# Determination of the share of Si replaced by Ni that yields a target density in Ti2Si3Ge (C2)

The aim is to identify the share of Si replaced by Ni for which Ti2Si3Ge (C2) exhibits a density of 6.767 g/cm³ within 0.100 g/cm³. The calculations employ MACE-MPA-0 as implemented in MACE 0.3.16. The available runs are restricted to settings of 0, 33.3, 50 and 83.3 %.

We begin at 33.3 %, which gives 5.524 g/cm³.

The result falls short of the target. As the direction of the dependence is not yet known, a further run at 50 % is performed, yielding 5.825 g/cm³.

The result approached the target without attaining it, and the next setting, 83.3 %, lies further on. It returns 6.738 g/cm³.

This falls within the tolerance, and the search is accordingly concluded.

For reference, the complete sequence of runs is given in the following table.

```
share replaced (%)  density (g/cm³)
33.3                          5.524
50                            5.825
83.3                          6.738
```